Identifying a crystal with a set density among crystals of space group Imm2 that contain oxygen

Which of 10 crystals of space group Imm2 that contain oxygen has a density of 4.59 g/cm³, within 0.10 g/cm³? We calculate density for one candidate at a time, at the PET-OMat-S level with UPET.

Known values of mean atomic mass for all candidates are given in the following table.

| candidate | mean atomic mass (u) |
|---|---|
| TiTa2NbO8 | 52.56 |
| CrReW2O12 | 49.87 |
| Ti3SiO4 | 29.46 |
| Zr3SiO4 | 45.72 |
| TiTa2CrO8 | 49.15 |
| VMoSn2O8 | 42.69 |
| LaYAl2O6 | 37.78 |
| Zr2Pb4Sb2O13 | 69.66 |
| Ba3SrNi4O8 | 53.90 |
| Mg2SiH2O5 | 15.87 |

Among crystals of space group Imm2 that contain oxygen, a higher mean atomic mass has mostly gone with a higher density in earlier results. The choice of candidates follows this trend.

1. Starting with Zr3SiO4 yields 5.98 g/cm³.
2. Next is Ti3SiO4, whose mean atomic mass of 29.46 u is lower. Its result is 4.66 g/cm³.

This identifies the crystal sought, which concludes the search.